Runs with LDA in FLEUR MaX-R8.1 were carried out on NbCoRuMo (Pmmm) to find the biaxial strain in the (001) plane that gives a density of states near the Fermi level of 1.17 states/eV per atom, within 0.01 states/eV per atom. Prior to these calculations, all structures were relaxed with PBE. The choice of setting is confined to -2.4, -1.2, 0, +1.2 and +2.4 %, as runs cannot be performed anywhere else.

A first run was made at 0 %, giving 1.09 states/eV per atom.
The result is too low. Since one run does not show which way to go, a second run was made at +2.4 %, giving 1.17 states/eV per atom.
This agrees with the target of 1.17 states/eV per atom within the tolerance. The search is therefore completed, after two runs.